The electron affinity should be 3.2 eV, within 0.1 eV. Candidates: 11 films that contain tellurium, calculated in turn with HSE06 in VASP. The crystal structures had been relaxed with PBEsol before these calculations. Each candidate's band gap is already known from earlier calculations, as listed below.

```
candidate          crystal structure                    film  band gap (eV)
Ge2SnTe2Se(11-20)               P3m1                   8.3 Å          0.989
NbBiTe4(110)                    Imma                   5.7 Å          0.414
Hg3Te2Se(11-20)                 P3m1                   6.8 Å          1.380
Cd3Te2Se(100)                  I-4m2                   4.5 Å          2.617
Sn2TeSe(11-20)                  R-3m                   4.3 Å          1.521
GaCuTe2(110)                       –  8 Å, Te at the surface          1.598
Ge4SnTe4Se(11-20)                R3m                   8.4 Å          0.970
Cd3TeSeS(11-20)                 P3m1                   8.7 Å          2.279
Pb4TeSe2S(110)                  P4mm                  12.3 Å          1.265
Zn5TeSeS3(100)                  Imm2                   5.9 Å          2.226
CdHgTeSe(11-20)                  R3m                   4.5 Å          2.245
```

For films that contain tellurium, earlier results link band gap and electron affinity: where the band gap is larger, the electron affinity is mostly smaller. This sets the order of the search.

Starting with Cd3TeSeS(11-20): 3.8 eV.

Too high, so a crystal with a larger band gap is next: Cd3Te2Se(100) (band gap 2.617 eV). It gives 3.2 eV.

That is within the tolerance around the target of 3.2 eV, so this crystal is the answer. The search took two runs.